For WMo (Cmme), the pressure is sought at which its lattice parameter b comes to 4.473 Å, within 0.003 Å, by means of PET-OMat-S calculations performed with UPET 0.3.1. Calculations are available only at 0, 3, 6 and 12 GPa, so the answer can be given only in terms of these settings.

At 6 GPa, the initial run produces 4.460 Å. It is established that pressure usually shortens the lattice parameters. As the value found up to this point is too low, the search continued at 0 GPa, where the calculation gave 4.492 Å. A linear estimate from the two latest runs gives about 3.6 GPa for the target, and the nearest available setting, 3 GPa, produces 4.475 Å. With this value inside the tolerance, the search is complete, having taken three runs in total.